## Share of In replaced by Ag as a handle on the density of states near the Fermi level of In (I4/mmm)

I looked for the share of In replaced by Ag that brings the density of states near the Fermi level of In (I4/mmm) to 0.35 states/eV per atom, within 0.01 states/eV per atom, using revPBE in Elk. Before these calculations, the structures had been relaxed with PBE, which is another method. Keep in mind that runs are only possible at 0, 25, 50, 75 and 100 %, so the answer has to be one of those settings.

First run: 0 %, giving 0.46 states/eV per atom. Since the first run used an extreme setting and its value was too high, the search can only move one way from there. The next run, with 25 %, gave 0.43 states/eV per atom. From the last two runs, a linear estimate gives about 92 %. The next run is at 100 %, the closest setting available, and it gives 0.27 states/eV per atom.

Between 25 % and 100 % the value crosses the target, so 75 % is next. It comes out at 0.31 states/eV per atom. A straight line through the last two runs hits the target at about 50 %. The nearest setting available is 50 %, which gives 0.35 states/eV per atom. That sits within the tolerance of the target, so no further runs are needed. Total: five runs.